We searched 8 crystals that contain nitrogen for one with a band gap of 1.00 eV (within 0.06 eV). Candidates were calculated one after another with PBE in GPAW. We used the known mean atomic mass of the candidates, listed here.

| candidate | structure | mean atomic mass (u) |
|---|---|---|
| HfTi2TaN4 | P2/m | 64 |
| Sc2AlIn2N5 | Imm2 | 42 |
| AlIn3N4 | Pmm2 | 53 |
| WSiN2 | P3m1 | 60 |
| Mg3N2O8 | P2_1/c | 18 |
| ZrMoN2 | P4/mmm | 54 |
| Zr5NbC3N3 | P3m1 | 52 |
| YSc2InN4 | P4/mmm | 44 |

Earlier results for crystals that contain nitrogen showed that those with a higher mean atomic mass mostly have a smaller band gap. This guided the choice of candidates.

The search began with WSiN2. Its band gap was 0.00 eV. The value was below the target. We moved to a lower mean atomic mass and took Zr5NbC3N3 (52 u), which gave 0.00 eV. Since the result was too low, we chose Sc2AlIn2N5, with a lower mean atomic mass (42 u). Its result was 1.41 eV. Joining the last two results by a straight line gave a mean atomic mass of about 45 u. We took YSc2InN4, the nearest remaining candidate at 44 u, and got 0.35 eV. Between 42 u and 44 u was where the mean atomic mass of the wanted crystal should have been, according to the search rule and the results collected. When the search ended, no candidate left untried had a mean atomic mass in that range. The result nearest to it came from Sc2AlIn2N5, at 1.41 eV.